### A worked example: the lattice parameter c of In2AsP (R3m) as a function of the share of P replaced by Sb

Using PBEsol in VASP, we will search for the share of P replaced by Sb at which the lattice parameter c of In2AsP (R3m) comes to 20.7526 Å, allowing a deviation of 0.0600 Å. You cannot pick any value you like here. Runs are possible at 0, 25, 50, 75 and 100 %, and at no other settings.

The first calculation, at 50 %, gives 21.2990 Å. Too high so far. One run is not enough to tell the direction, so the next calculation is at 0 %, giving 20.7501 Å. Since this lies within the tolerance, no further runs are needed. If we interpolate between the runs, the setting for exactly 20.7526 Å comes out at about 0.2 %.